In this example we ask at which biaxial strain in the (0001) plane the net spin moment per atom of LiFe6Ge3Sn (R3m) reaches 1.031 μB, within 0.005 μB. We answer the question with calculations using PBE in VASP. The calculations can be carried out only at the following settings: -2.4, -1.6, -0.8 and 0 %.

To begin with, we try 0 %, and the result is 1.072 μB. Since the first run sat at the edge of the available settings and its value was too high, the remaining settings all lie on one side. Of these, -0.8 % is tried next and gives 1.056 μB. A straight line through the last two results reaches the target at about -2.05 %. The nearest available setting is -2.4 %, which gives 0.977 μB. The last two runs define a straight line, which crosses the target at approximately -1.31 %. At the nearest available setting, -1.6 %, we obtain 1.030 μB. The result meets the target of 1.031 μB within the tolerance, and no further runs are needed.